The question was at which pressure the volume per atom of HfWMo2N4 (P3m1) reached 10.100 Å³, within 0.010 Å³. We answered it with PBEsol calculations in VASP 6.6.1. Runs were possible only at 0, 2.5, 5, 7.5 and 10 GPa.

The first run was at 0 GPa. It gave 10.241 Å³. Pressure lowers the volume per atom. The value so far was too high, so this fixed the side to search. We ran 2.5 GPa and obtained 10.169 Å³. From the last two runs, a straight line gave about 4.9 GPa. We took 5 GPa, the closest available. It gave 10.100 Å³. That met the tolerance. The search was over after three runs.